**Screening crystals that contain silicon by minimum direct gap**

We look for a crystal with a minimum direct gap of 2.217 eV within 0.200 eV among 15 crystals that contain silicon. Each candidate gets its own HSE06 calculation in VASP. Before these calculations, r2SCAN relaxes the crystal structures.

Each candidate comes with a known mean atomic mass, listed below.

```
candidate     structure  mean atomic mass (u)
HfSi3O8            C2/m                  32.6
Mg3Si2GeN6         P31m                  23.8
Si3SnO8              P3                  27.6
SiGeO4            P-6m2                  27.5
Si7Ge             P-43m                  33.7
ZrSiGeO6             P2                  32.0
BeAl2SiN4         I-42m                  18.4
CaSiAsP      I2_12_12_1                  43.5
SiSn        zinc blende                  73.4
Si2Ge             P-3m1                  42.9
ZnSiAs2           I-42d                  60.8
Si3Ge            P2_1/m                  39.2
Ge2SiN4          P2_1/m                  32.8
BeAl2SiAs4        I-42m                  48.8
HfSi3Ge2N8           Cc                  37.1
```

Among crystals that contain silicon, a higher mean atomic mass mostly goes with a smaller minimum direct gap, according to earlier results. This guides our choice of candidates. First we compute ZrSiGeO6 and find a minimum direct gap of 6.432 eV. That is too high, so we take a crystal with a higher mean atomic mass: SiSn, with 73.4 u. It gives 1.304 eV. A linear estimate from the last two results suggests a mean atomic mass of roughly 66.0 u. The closest remaining candidate is ZnSiAs2 (60.8 u), which yields 1.799 eV. Fitting a straight line to the last two results places the target at a mean atomic mass of about 50.2 u. BeAl2SiAs4, at 48.8 u, is the closest of those left, and its result is 1.837 eV. That is too low, so we take a crystal with a lower mean atomic mass: CaSiAsP, with 43.5 u. It gives 2.178 eV. With this the target 2.217 eV is reached, and this crystal is our answer. The search uses five runs.